Target: surface energy of Ni2WMo2 (C2/m) equal to 2.756 J/m², tolerance 0.002 J/m². Variable: thickness of a film with (100) faces. Method: PBE. Program: Quantum ESPRESSO 7.5. Runs are available only at the following settings: 4, 7.9, 11.9 and 15.9 Å.

The first run is made at 15.9 Å and gives 2.764 J/m².

First run: boundary setting, value too high. Consequently only one direction is open. The next run, with 11.9 Å, returns 2.763 J/m².

The last step went in the right direction but not far enough. The next run is at 7.9 Å, further on, and gives 2.757 J/m².

This value lies within the tolerance around the target of 2.756 J/m², so the search stops here.

Summary of all runs, in the order carried out:

| thickness (Å) | surface energy (J/m²) |
|---|---|
| 15.9 | 2.764 |
| 11.9 | 2.763 |
| 7.9 | 2.757 |